# Which pressure gives the wanted mean nearest-neighbour distance for TaNbN2 (Pmm2)

Target: a mean nearest-neighbour distance of 2.1988 Å for TaNbN2 (Pmm2), within 0.0006 Å. I vary the pressure and calculate with AM05, using VASP 6.6.1. Only 0, 1.5, 3 and 6 GPa can be computed, so I stay with those.

Starting point 0 GPa. Result: 2.2050 Å.

I need to correct a value that is too high. Given that pressure usually brings the atoms closer together, the setting to try is 3 GPa. It yields 2.1992 Å.

That meets the target of 2.1988 Å, and I end the search.